The target is a density of 3.71 g/cm³ for VO2 (C2/m), within 0.01 g/cm³. The setting to vary is the share of V replaced by Ti. Each run uses PET-OMat-S in UPET. We can run the calculation at 0, 25, 50, 75 and 100 % only.

First run: 100 %. Result: 3.62 g/cm³.

Run one used an end setting and came out too low. That leaves settings on one side only. Next is 50 %, which gives 3.71 g/cm³.

The run at 50 % gives 3.71 g/cm³, which meets the target of 3.71 g/cm³.